Finding the biaxial strain in the (100) plane at which YSc2AlN4 (C2/m) reaches a target strain normal to the plane

We determine at what biaxial strain in the (100) plane the strain normal to the plane of YSc2AlN4 (C2/m) comes to -0.931 % within a tolerance of 0.100 %. The calculations are carried out with PET-OMat-S in UPET 0.3.1. Within the present set of calculations, the setting can take only the values -2, -1, +1 and +2 %, and values in between are not accessible.

A first calculation at -1 % gives a value of 0.482 %.

As the current result is too high and a crystal that is stretched in a plane usually gets thinner across it, the search continues on the side this indicates, with +2 %. That run gives -0.955 %.

With this value inside the tolerance, the search is complete after two runs.

If the runs are interpolated, the setting at which the value is exactly -0.931 % comes to about +1.95 %.